The aim was to find the biaxial strain in the (001) plane for which the volume per atom of VPt2Se6 (C2/m) equals 19.53 Å³ to within 0.03 Å³. To this end, PBE+D3(BJ) calculations were run with GPAW. For this search, computations are limited to the settings -4.5, -3, -1.5 and 0 %.

A first calculation was made at -4.5 %, yielding 19.39 Å³.

So far the result is too low. It is known that stretching a crystal usually gives it more volume. Accordingly, -3 % is chosen as the next setting, and 19.54 Å³ is obtained.

This lies within the tolerance, and the search is ended.